Which of 10 crystals of four elements has a formation energy of -2.493 eV/atom, within 0.100 eV/atom? To answer this, the candidates are calculated one at a time with PBE in the unnamed code.

The following table collects known values. It lists the volume per atom of each candidate, as found in earlier calculations.

```json
[
  {"candidate": "K4ZnSbAs", "structure": "R3m", "volume per atom (Å³)": 40.68},
  {"candidate": "LuYAl2O6", "structure": "P-3m1", "volume per atom (Å³)": 11.81},
  {"candidate": "Ba2HfMnO6", "structure": "P4/mmm", "volume per atom (Å³)": 13.47},
  {"candidate": "ScTaMnCo", "structure": "P4mm", "volume per atom (Å³)": 14.85},
  {"candidate": "ZrHfGe2O8", "structure": "I-4", "volume per atom (Å³)": 10.70},
  {"candidate": "CuAgAs2Te2", "structure": "Pmn2_1", "volume per atom (Å³)": 27.61},
  {"candidate": "Si8Ge3Sn2C3", "structure": "P3m1", "volume per atom (Å³)": 18.84},
  {"candidate": "SrCdPF", "structure": "P4/nmm", "volume per atom (Å³)": 20.69},
  {"candidate": "NbVCN", "structure": "Pmm2", "volume per atom (Å³)": 10.13},
  {"candidate": "ZrHfSi2S2", "structure": "Imma", "volume per atom (Å³)": 16.96}
]
```

Among crystals of four elements, the volume per atom and the formation energy mostly rise together. So a larger volume per atom points to a higher formation energy. This guides the next choice.

The search starts with Si8Ge3Sn2C3. It gives 0.497 eV/atom. The result is too high. The next candidate is ZrHfGe2O8, with a smaller volume per atom of 10.70 Å³. It gives -2.525 eV/atom. ZrHfGe2O8 gives -2.525 eV/atom, which meets the target.